Picking one of the crystals of space group R-3c that contain oxygen by its volume per atom

There are 14 crystals of space group R-3c that contain oxygen to choose from. The target is a volume per atom of 11.9 Å³, with a tolerance of 0.2 Å³. The candidates are calculated one after another with PBEsol in GPAW. The mean atomic mass is already known for every candidate. It is listed in the table below.

| candidate | mean atomic mass (u) |
|---|---|
| ScBO3 | 20.75 |
| Ti2O3 | 28.75 |
| SO3 | 20.01 |
| AgSbO3 | 55.53 |
| Zr3O | 72.42 |
| AlBO3 | 17.16 |
| TeO3 | 43.90 |
| Y2O3 | 45.16 |
| In2O3 | 55.53 |
| TiBiO3 | 60.97 |
| CdGeO3 | 46.61 |
| CaNbO3 | 36.20 |
| Sc2O3 | 27.58 |
| Fe2O3 | 31.94 |

Earlier results for crystals of space group R-3c that contain oxygen show a trend. Those with a higher mean atomic mass mostly have a larger volume per atom. We use this to guide the choice. First, CdGeO3 is calculated. The result is 10.4 Å³. This is too low. The next choice is AgSbO3, which has a higher mean atomic mass of 55.53 u. Its result is 11.9 Å³. This crystal meets the target. No further candidates need to be checked.